Which of 9 crystals that contain rubidium has a Debye temperature of 230.42 K, within 3.00 K? We calculate the Debye temperature for one candidate at a time. Each run uses PET-OMAD-S in UPET.

The following table gives the known mean atomic mass of every candidate.

| candidate | structure | mean atomic mass (u) |
|---|---|---|
| RbI | rock salt | 106.2 |
| RbF | rock salt | 52.2 |
| RbK3I4 | Pm-3m | 88.8 |
| Cs2RbI3 | P-3m1 | 122.0 |
| Rb2Te | antifluorite | 99.5 |
| RbCl | CsCl type | 60.5 |
| RbInSe2 | R-3m | 89.6 |
| RbBr | CsCl type | 82.7 |
| Cs3RbPd2C4 | Cm | 74.5 |

The choice is guided by earlier results for crystals that contain rubidium. In those, the mean atomic mass and the Debye temperature mostly move in opposite directions. A higher mean atomic mass therefore points to a lower Debye temperature.

We start with RbBr. The result is 156.91 K. We are below the target. Next is RbF, with a lower mean atomic mass of 52.2 u. Its result is 230.32 K. The value agrees with 230.42 K within the tolerance. So this crystal is the one we wanted.